For MgTa2O6 (P4_2/mnm), the strain along [001] under uniaxial stress is sought at which the mean nearest-neighbour distance comes to 1.994 Å, with a tolerance of 0.001 Å. The runs are PBEsol calculations performed in VASP 6.6.1. Runs can be performed at -1.6, -0.8, 0, +0.8 and +1.6 % and at no other settings.

A first calculation at -0.8 % gives 1.987 Å. The current value is too low. It is known that stretching a crystal usually moves its atoms apart. The search therefore moves to 0 %, which yields 1.991 Å. A linear estimate from the last two runs gives about +0.60 %. Since +0.8 % is the nearest available setting, it is used next, yielding 1.994 Å. The result is within the tolerance, so the search is complete after three runs.